A wanted phonon-limited electron mobility at 300 K for Sr3SbN (Pm-3m): finding the right biaxial strain in the (111) plane

For Sr3SbN (Pm-3m), a phonon-limited electron mobility at 300 K of 118.96 cm²/(V s) is wanted, with a tolerance of 1.00 cm²/(V s). The biaxial strain in the (111) plane is changed from run to run, and the phonon-limited electron mobility at 300 K is calculated each time with PBEsol in Quantum ESPRESSO 7.5. Mobilities combine HSE06 bands (VASP) with GGA electron–phonon couplings (Quantum ESPRESSO). For this question, the settings at which runs can be carried out are 0, +0.8, +1.6 and +2.4 %, and no others.

A value of 133.52 cm²/(V s) is found in the first run, which is made at +0.8 %. So far the value is too high. One run is not enough to show which way to go, so the calculation is repeated at 0 %, giving 142.40 cm²/(V s).

By a linear estimate through the last two points, about +2.11 % would be needed. The run is therefore made at +2.4 %, the nearest available setting, and gives 119.62 cm²/(V s). The required accuracy has been reached, and the search is finished with three runs.